Calculations with PBE in VASP determine at which strain along [001] under uniaxial stress the band gap of Ta2O5 (Cm) reaches 2.970 eV within 0.005 eV. The accessible settings are limited to 0, +1.5, +3 and +4.5 %.

The first run, at 0 %, gives 3.043 eV. The first run, at the limit of the available settings, gave too high a value. Only the settings on one side are left, and +1.5 % is tried next: 3.009 eV. A straight line through the last two runs reaches the target at about +3.2 %. The nearest available setting, +3 %, gives 2.970 eV. This meets the target within tolerance, which ends the search.